Which of 11 crystals of space group P2/m has a longitudinal speed of sound of 3.40 km/s, within 0.10 km/s? Candidates were calculated one at a time with PET-MAD-S 1.6 in UPET. Earlier calculations had already given the mean nearest-neighbour distance of every candidate. These values are listed below.

| candidate | mean nearest-neighbour distance (Å) |
|---|---|
| Ti8CN3 | 2.080 |
| Au2PdPt | 2.828 |
| Ta6CN5 | 2.160 |
| Na2LiSb3S6 | 2.652 |
| ZrHf2N2 | 2.276 |
| Mg3SbAs | 2.733 |
| Y2ScInN4 | 2.342 |
| RuOsAs4 | 2.459 |
| Ti2TaNbN4 | 2.133 |
| Na2LiAs3S6 | 2.519 |
| Hf3Ti3CN5 | 2.176 |

The candidates were ordered using earlier results for crystals of space group P2/m: in those, a larger mean nearest-neighbour distance mostly meant a lower longitudinal speed of sound. The calculation for Ti8CN3, taken first, gave 8.58 km/s. Being too high, the result pointed to a larger mean nearest-neighbour distance. Au2PdPt (2.828 Å) was calculated next and gave 3.44 km/s. This crystal met the target within the tolerance, so the search ended here.